## Search over biaxial strain in the (0001) plane for a chosen band gap of WMoSeS3 (P3m1)

Target for WMoSeS3 (P3m1): a band gap of 1.398 eV, within 0.020 eV. I vary the biaxial strain in the (0001) plane and calculate each setting with HSE06@PBE in GPAW. Before these calculations I had relaxed all crystal structures with r2SCAN+D3(BJ). Runs are possible at -1.2, 0, +1.2 and +2.4 % only, so I have to work with those points.

The first setting I try is 0 %. Result: 1.343 eV.

Too low. With a single run I cannot tell the direction, so I make a second run at +2.4 %, which gives 1.082 eV.

The value moved away from the target, so I switch to the other side, −1.2 %, and get 1.385 eV.

The result matches the target of 1.398 eV closely enough, so I end the search.